# Finding the biaxial strain in the (0001) plane that gives WSe2 (P6_3/mmc) a chosen band gap

For WSe2 (P6_3/mmc), the band gap is to reach 1.12 eV, within 0.03 eV. The biaxial strain in the (0001) plane needed for this is found with G0W0@PBE calculations in VASP 6.6.1. These calculations start from structures relaxed with PBE+D3(BJ). Values can be obtained at 0, +1.2, +2.4 and +3.6 %, but not in between.

Starting at +2.4 %, the value is 1.20 eV. This is too high. One run does not show which way to go. So a second run is made at 0 %. It gives 1.23 eV. The last step went the wrong way. The next run is at +3.6 %, on the other side. It gives 1.06 eV. The settings +2.4 % and +3.6 % are neighbours. The target of 1.12 eV lies between their results. Neither result is within the tolerance. The closest is +3.6 %, with 1.06 eV. A straight line between the two results reaches the target at about +3.1 %.